On the biaxial strain in the (001) plane required for a prescribed in-plane stress of Ta2NbW3 (Cmmm)

The aim is to identify the biaxial strain in the (001) plane for which Ta2NbW3 (Cmmm) exhibits an in-plane stress of 3.5 GPa within 0.5 GPa. The calculations employ PET-OMAD-S as implemented in UPET 0.3.1. Runs could be performed exclusively at -2, -1, +1 and +2 %, and no intermediate settings were considered.

A first calculation is made at -2 %, giving -6.3 GPa. The value obtained so far is too low. Since more stretching needs more tensile stress, the next run used -1 %, which gave -2.9 GPa.

From a linear estimate through the last two points, the target is expected near +0.9 %. We therefore run at +1 %, the closest available setting, and obtain 2.5 GPa. The direction was right but the step too small. A run at +2 %, further along, gives 5.0 GPa. Although +1 % and +2 % are neighbouring settings whose results enclose the target of 3.5 GPa, both remain outside the tolerance. The search therefore ends without a match. The closest result, 2.5 GPa, belongs to +1 %, and interpolation suggests that the target would be reached at about +1.4 %.